The aim is to find the share of S replaced by O that brings the formation energy of W3MoS8 (Imm2) to -1.266 eV/atom with a tolerance of 0.050 eV/atom. Calculations are carried out at the PBE+D3(BJ) level in the unnamed code. The settings considered here are limited to 0, 25, 50, 75 and 100 %.

A first run is performed at 25 % and gives -1.150 eV/atom. This exceeds the target, and a single run does not indicate the direction of change, so a second run is performed at 0 %, giving -0.976 eV/atom. A linear estimate based on the last two runs places the target near 42 %. The closest setting available is 50 %, which yields -1.385 eV/atom. Neither of the neighbouring settings 25 % and 50 % reproduces -1.266 eV/atom within the tolerance, although their results lie on either side of it. The closest value, -1.150 eV/atom, is that of 25 %. A linear estimate between the two places the target at about 37 %.

For reference, the complete set of runs is given below in order of execution.

```
share replaced (%)  formation energy (eV/atom)
25                                      -1.150
0                                       -0.976
50                                      -1.385
```